# The formation energy of crystals of space group I-42m and the search for a target value

Here, 11 crystals of space group I-42m are candidates. One of them should have a formation energy of -1.590 eV/atom, within 0.100 eV/atom. The candidates are calculated one by one with PBE, using CP2K 2026.2. For each candidate, mean nearest-neighbour distance has already been calculated. The results are given in the table.

| candidate | mean nearest-neighbour distance (Å) |
|---|---|
| Li3PTe4 | 2.61 |
| KLaTi2O6 | 2.11 |
| Zr2TiSnO8 | 2.00 |
| Zr3HfS8 | 2.52 |
| In4SbAsP2 | 2.65 |
| BaSn2PbO6 | 2.24 |
| Hf3TiS8 | 2.44 |
| HfZnCu2Se4 | 2.47 |
| Zr3TiO8 | 2.00 |
| Zr2HfTiSe8 | 2.59 |
| Mg4TeSe2S | 2.57 |

Among crystals of space group I-42m, a larger mean nearest-neighbour distance has mostly been found together with a higher formation energy. The choice of candidates is guided by this.

1. A first calculation is made for Zr2TiSnO8. It gives -2.752 eV/atom.
2. The result is too low. A larger mean nearest-neighbour distance is therefore sought. BaSn2PbO6 is chosen (2.24 Å), and it gives -1.647 eV/atom.

The target of -1.590 eV/atom is met by this crystal. The search stops here.